The question is at which strain along [110] under uniaxial stress the transverse strain of BaSn2PbO6 (P4/mmm) reaches 0.23 %, within 0.04 %. I answer it with r2SCAN calculations in VASP. I can run the calculation at -1.6, -0.8, +0.8 and +1.6 % and at no other setting.

Starting point: +0.8 %, with a result of -0.20 %. The value so far is too low. Since a crystal that is stretched in one direction usually shrinks across it, I moved to -1.6 %, which gave 0.42 %. A straight line through the last two runs reaches the target at about -0.86 %. The nearest available setting is -0.8 %, which gives 0.21 %. The result is within tolerance of the target, so no further runs are needed. Total: three runs.